Which of these 11 crystals that contain titanium has a density of states near the Fermi level of 0.67 states/eV per atom, within 0.04 states/eV per atom? I calculate the density of states near the Fermi level one candidate at a time, with r2SCAN in the unnamed plane-wave code.

From previous calculations, the candidates have the following volumes per atom:

```
candidate,volume per atom (Å³)
TiAl4 (R-3m),16.344
Hf2TiNbC4 (C2/m),11.581
MgTiPt2 (P4/mmm),15.461
HfTiC2 (R-3m),11.335
HfTi2WSi4 (Pmm2),15.573
Ti2CN (R-3m),9.795
ZrTiW2N2 (Amm2),13.156
TiRuGe (P-62m),14.926
TiPtMo2 (P4_2/mmc),15.564
Ti4AlSiN2 (P-6m2),12.649
Ti2AlW (P4_2/mmc),15.950
```

Among crystals that contain titanium, a larger volume per atom has mostly gone with a higher density of states near the Fermi level in earlier results. This guides my choice.

Starting with Ti4AlSiN2: 0.44 states/eV per atom.

Below target. The next choice is ZrTiW2N2, with a larger volume per atom of 13.156 Å³, giving 0.64 states/eV per atom.

That matches 0.67 states/eV per atom, so the search ends here.